Screening crystals that contain iodine for a target band gap

This entry searches 12 crystals that contain iodine for one with a band gap of 2.30 eV, within 0.09 eV. Each candidate is calculated in turn with PBE in GPAW 26.7.0.

The formation energy of each candidate comes from earlier calculations and is collected in the following table.

```
candidate              formation energy (eV/atom)
Na3ScI6 (Fm-3m)                           -1.2314
CsRbI8 (Pc)                               -0.8322
Cs2LiSbIBr5 (Cm)                          -1.3304
GaTlBiI (P6_3mc)                          -0.0618
Mg4Cd2P2I5Cl (I4/mmm)                     -0.6652
CaHgI2F2 (R-3m)                           -1.6793
Ti2PI (P-6m2)                             -0.6550
CsSnI3 (Pnma)                             -1.0957
CsInI2 (P-3m1)                            -1.0981
LiAgIBr (R3m)                             -0.8775
NaCaLaI6 (P312)                           -1.6184
KMnI3 (P6_3/mmc)                          -0.9467
```

In earlier results for crystals that contain iodine, the ones with a higher formation energy mostly had a smaller band gap. This serves as a guide for the search.

Starting with CsRbI8, the calculation gives 1.75 eV. The value falls short, so the search turns to CsSnI3, whose formation energy is lower at -1.0957 eV/atom. Its result is 2.08 eV. A linear estimate based on the last two results gives a formation energy of about -1.2714 eV/atom. Since Na3ScI6 is nearest among those left, at -1.2314 eV/atom, it is calculated next and gives 2.16 eV. A straight line through the last two results puts the target at a formation energy of about -1.4689 eV/atom. Of the candidates left, Cs2LiSbIBr5 comes nearest, at -1.3304 eV/atom, and gives 0.72 eV. Cs2LiSbIBr5 breaks the rule of thumb, moving away from the target. So the formation energy is only a rough guide, and the search goes on from here. Since the result is below the target, a crystal with a lower formation energy comes next. CaHgI2F2, at -1.6793 eV/atom, gives 2.32 eV. This is the crystal that was being looked for, so the search ends here.